This search concerns LiLa2FeO6 (R-3): which biaxial strain in the (0001) plane gives a density of 6.561 g/cm³, within 0.020 g/cm³? Each run is an r2SCAN calculation in VASP. The settings available for the runs are -2.4, -1.2, 0, +1.2 and +2.4 %, and no others.

At 0 %, the first result is 6.462 g/cm³. The value so far is too low. Since stretching a crystal usually lowers its density, we move to -1.2 %, which gives 6.568 g/cm³.

This is within the tolerance, so the search ends here. Interpolated between the results, the setting for exactly 6.561 g/cm³ is about -1.12 %.